## Cs2Pb2Br3Cl3 (P4mm): finding the pressure that gives the wanted density

This page records a search for the pressure that brings the density of Cs2Pb2Br3Cl3 (P4mm) to 4.7 g/cm³ (tolerance 0.1 g/cm³), using PET-MAD-S 1.6 in UPET. The only settings available for runs are 0, 0.5, 1 and 2 GPa.

The first run, at 0 GPa, gives 4.3 g/cm³. The result so far is too low. Since pressure raises the density, I moved to 1 GPa, which gives 4.5 g/cm³. The linear estimate from the last two points is about 2.00 GPa. I ran the closest available setting, 2 GPa, and got 4.7 g/cm³. That is within the tolerance, so the search ends here.